### Target effective hole mass for Ga2In6Te3Se5 (Pm): search over share of In replaced by Al

This search targets an effective hole mass of 0.12 mₑ, within 0.01 mₑ, for Ga2In6Te3Se5 (Pm), varying the share of In replaced by Al. All runs use PBE+D3(BJ) in GPAW 26.7.0. Calculations are available only at the following settings: 16.7, 66.7, 83.3 and 100 %.

At 83.3 %, the first run yields 0.29 mₑ. This is above the target, and a single run does not show which way to go, so a second run is made at 16.7 %. It gives 0.13 mₑ. This lies within the tolerance of the target value, and the search ends here.